The question is which of 11 crystals of space group R-3m has a maximum zone-centre phonon frequency without LO shift of 122.67 cm⁻¹, within 10.00 cm⁻¹. The maximum zone-centre phonon frequency without LO shift is calculated with PET-OMat-S in UPET 0.3.1, one candidate at a time. From earlier calculations, the mean nearest-neighbour distance of each candidate is already known:

```
candidate   mean nearest-neighbour distance (Å)
Lu2BiSb                                  3.0717
Ta2Mo3                                   2.7502
Zr2Hf2CN3                                2.2712
LuTaP2Cl2                                2.5869
CoNi3                                    2.4713
Ni4CuAgSn2                               2.5651
K4CrPtF12                                2.1459
Ni2PdPt                                  2.6273
Al4Ni2AgRu                               2.5290
CaPt4O8                                  2.1032
VSn3S8                                   2.4886
```

Among crystals of space group R-3m, a larger mean nearest-neighbour distance mostly goes with a lower maximum zone-centre phonon frequency without LO shift, at least in earlier results. That is a useful guide here.

1. I began with CoNi3 and got a maximum zone-centre phonon frequency without LO shift of 294.46 cm⁻¹.
2. Too high. Moving to a larger mean nearest-neighbour distance, the next candidate is Ta2Mo3 at 2.7502 Å, giving 236.63 cm⁻¹.
3. To bring the value down, Lu2BiSb is next, as its mean nearest-neighbour distance is larger (3.0717 Å). The result is 125.73 cm⁻¹.

With that, the search is over, since this crystal meets the target within tolerance.